At which biaxial strain in the (100) plane does the volume per atom of P2Se5 (Fdd2) reach 27.384 Å³, within 0.100 Å³? Calculations with PET-OMAD-S in UPET answer the question. Calculations are available only at -2.4, -1.2, 0, +1.2 and +2.4 %.

The search begins at 0 %, which gives 27.995 Å³.

The value found up to this point is too high. Stretching a crystal usually gives it more volume, so the search moves to -2.4 %, where the result is 26.997 Å³.

On a straight line through the last two runs, the target falls at roughly -1.5 %. The next run is therefore at -1.2 %, which gives 27.432 Å³.

The result is within the tolerance, and with that the search is complete after three runs.

All the runs described above are collected in the following table, in the order they were carried out.

<table>
<tr><th>strain (%)</th><th>volume per atom (Å³)</th></tr>
<tr><td>0</td><td>27.995</td></tr>
<tr><td>-2.4</td><td>26.997</td></tr>
<tr><td>-1.2</td><td>27.432</td></tr>
</table>